At which pressure does the lattice parameter a of NaNdZr2O6 (Fm-3m) come to 8.0464 Å, within 0.0100 Å? Calculations with PBE in VASP answer this. Only the settings 0, 10, 15 and 20 GPa are available for this search.

The search begins at 0 GPa, which yields 8.2754 Å. The value so far is too high. Since pressure usually shortens the lattice parameters, the search moves to 10 GPa, which gives 8.1187 Å. The last two runs, joined by a straight line, point to about 14.6 GPa. The search takes 15 GPa, the nearest available, and obtains 8.0531 Å. With this result inside the tolerance, the search concludes after three runs.